Thickness of a film with (110) faces required for a given surface energy of AlCo (CsCl type)

This search looks for the thickness of a film with (110) faces that gives AlCo (CsCl type) a surface energy of 2.64 J/m², allowing 0.01 J/m². All runs are done in VASP 6.6.1 with LDA. Only the settings 3.9, 5.9, 7.9 and 9.9 Å are accessible to the calculations.

The search starts at 9.9 Å, which gives 2.53 J/m².

The first run used the outermost setting and gave a value that is too low. Only settings on one side remain, so the next run uses 7.9 Å. It gives 2.54 J/m².

The direction was right, the step too short. A run at 5.9 Å gives 2.57 J/m².

The last step moved the value in the right direction but not far enough. The next run goes further, to 3.9 Å, and gives 2.64 J/m².

The result matches 2.64 J/m² within the tolerance. The search ends here.